# A target change in volume per atom among point defects in crystals that contain arsenic

Target: a change in volume per atom of −2.807 %, within 0.100 %. Candidates: 14 point defects in crystals that contain arsenic. Each is calculated in turn with PBEsol in the unnamed code.

Earlier calculations give the distance to the site's neighbours of each candidate:

| candidate | crystal structure | defect | mean distance to neighbours (Å) |
|---|---|---|---|
| Zn2Ni2SbAs | P4mm | Ga-doped, cell of 24 atoms | 2.66 |
| In3As2P | Pmm2 | S-doped, cell of 24 atoms | 2.65 |
| RbCd4As3 | R-3m | Se-doped, cell of 32 atoms | 2.98 |
| In6As5P | P3m1 | Se-doped, cell of 48 atoms | 2.74 |
| Zn2Si2As3P | C2 | In-doped, cell of 48 atoms | 2.56 |
| SnAs | rock salt | 12.5% Sb | 2.94 |
| In2AsN | R3m | Sn-doped, cell of 28 atoms | 2.36 |
| Cd2Si2As3P | C2 | S-doped, cell of 32 atoms | 2.49 |
| AlGa7As8 | Pm | Te-doped, cell of 32 atoms | 2.69 |
| Ga5InAs6 | P3m1 | Zn-doped, cell of 48 atoms | 2.43 |
| In2AsP | P-4m2 | C-doped, cell of 32 atoms | 2.21 |
| Ga3AlAs4 | P-4m2 | Ge-doped, +1% biaxial strain in the (001) plane, cell of 32 atoms | 2.51 |
| BeCdGe2As4 | I-4 | In-doped, cell of 40 atoms | 2.61 |
| AlIn2AsN2 | Pm | Pb-doped, cell of 24 atoms | 2.51 |

In earlier results for point defects in crystals that contain arsenic, distance to the site's neighbours and change in volume per atom mostly rise together. A candidate with a larger distance to the site's neighbours is therefore expected to have a larger change in volume per atom.

The search starts with S-doped In3As2P, which gives 1.197 %.

Since the value is too high, C-doped In2AsP is tried next for its smaller distance to the site's neighbours of 2.21 Å. It gives −2.853 %.

That matches −2.807 % within the tolerance. The search stops after two runs.